For Al3InAs3P (Pm), the strain along [001] under uniaxial stress is varied until the calculated mean nearest-neighbour distance equals 2.4633 Å within 0.0005 Å. All runs use PET-OMat-S in UPET. Calculations are available only at the settings -2.4, -1.6, -0.8 and 0 %.

At 0 %, the first calculation yields 2.4664 Å.

The value so far is too high. Since stretching a crystal usually moves its atoms apart, the next run used -0.8 %, which gave 2.4634 Å. This meets the target of 2.4633 Å within the tolerance, and the search concludes after two runs.